Calculations with r2SCAN in the unnamed plane-wave code, one candidate at a time, are to find which of 15 indium-doped crystals that contain sulfur has a maximum gap near the Fermi level of 0.44 eV within 0.06 eV. The table below lists the distance to the site's neighbours of every candidate, taken from earlier calculations.

```
candidate	crystal structure	defect	mean distance to neighbours (Å)
AlAgHg2S4	I-42m	In-doped, cell of 32 atoms	2.5129
AgGaS2	I-42d	In-doped, cell of 32 atoms	2.4644
Mg2Zn4Te3S3	Cm	In-doped, cell of 36 atoms	2.6868
BeCd3Se2S2	Cmm2	In-doped, cell of 32 atoms	2.6309
ZnAg2SiS4	Pc	In-doped, cell of 32 atoms	2.6380
SnPbTeS	R3m	In-doped, cell of 28 atoms	2.9849
AlAg2BS4	I-4	In-doped, cell of 40 atoms	2.4372
MgZnCd2TeS3	Pm	In-doped, cell of 32 atoms	2.6890
MgCu2SiS4	Pmn2_1	In-doped, cell of 32 atoms	2.4422
SrSnS3	Pnma	In-doped, cell of 40 atoms	2.6397
Zn7TeSe2S4	R3m	In-doped, cell of 42 atoms	2.7045
Ag2GeS3	Cmc2_1	In-doped, cell of 36 atoms	2.4722
Zn2CdHgSe2S2	Pm	In-doped, cell of 32 atoms	2.5916
Zn2Cd3S5	Cm	In-doped, cell of 30 atoms	2.5718
SrCu2SiS4	I-42m	In-doped, cell of 32 atoms	2.4172
```

Earlier results for indium-doped crystals that contain sulfur show that those with a larger distance to the site's neighbours mostly have a smaller maximum gap near the Fermi level. The choice of candidate follows this rule. The search starts with In-doped AlAgHg2S4, which gives 0.84 eV. Since the result lies above the target, the next candidate should have a larger distance to the site's neighbours. The choice is In-doped BeCd3Se2S2 (2.6309 Å), giving 1.43 eV. Against expectation from the distance to the site's neighbours, the result for In-doped BeCd3Se2S2 lies further from the target. Further candidates follow. Since the result lies above the target, the next candidate should have a larger distance to the site's neighbours. The choice is In-doped SnPbTeS (2.9849 Å), giving 0.31 eV. This result is too low, so a crystal with a smaller distance to the site's neighbours is taken next: In-doped Zn7TeSe2S4, with a distance to the site's neighbours of 2.7045 Å. It gives 0.46 eV. This is the crystal in question, and no further candidates need be examined.